Question: which of 10 crystals of space group C2/m has a volume per atom of 11.390 Å³, within 0.700 Å³? We calculate the volume per atom with PBE in VASP, one candidate at a time. For each candidate we already have the mean atomic mass:

| candidate | mean atomic mass (u) |
|---|---|
| Pb2AsPS6 | 71 |
| Li12I2BrCl9 | 31 |
| WP2 | 82 |
| KAu3S2 | 116 |
| Zr2HfTi2N5 | 53 |
| ZnCd5O6 | 60 |
| HfTiMo2S8 | 56 |
| Pb6Te5O | 158 |
| Sc5Al2N7 | 27 |
| La2Mn17C2 | 59 |

The choice is guided by earlier results for crystals of space group C2/m, in which a higher mean atomic mass mostly meant a larger volume per atom.

Pb2AsPS6 first. Its volume per atom is 21.637 Å³. The result is above the target, so we move to a lower mean atomic mass. Sc5Al2N7 has 27 u and gives 10.735 Å³. That fits, so the search stops with this crystal after two runs.